Among 11 crystals of four elements, one with a minimum direct gap of 0.4 eV, within 0.1 eV, is to be found. Candidates are calculated one by one with PBEsol in VASP.

The table below lists the volume per atom for each candidate, taken from earlier calculations.

```
candidate    structure  volume per atom (Å³)
Ga6SbAsP4           Pm                  21.8
Al2GaInP4         Amm2                  21.5
ZnGa6SiN8        P-42m                  11.1
MgSiAsP     I2_12_12_1                  22.0
Rb2LiRhCl6       P-3m1                  24.9
Ca2ZnMoO6         I4/m                  11.6
Ge2PbTe2Se        P3m1                  26.9
MgZn2SnO4        P-42m                  13.5
KLiNb2O6            R3                  12.4
ScHf2AgO6        I-42m                  12.1
MgZn3Se2S2          Cm                  21.6
```

Since earlier results for crystals of four elements show the minimum direct gap mostly falling as the volume per atom rises, we choose candidates with this in mind.

The first candidate is Rb2LiRhCl6, and its minimum direct gap comes out as 1.7 eV. This is too high, so we turn to a crystal with a larger volume per atom: Ge2PbTe2Se, with 26.9 Å³. It gives 0.5 eV. Ge2PbTe2Se meets the target with 0.5 eV, after two runs.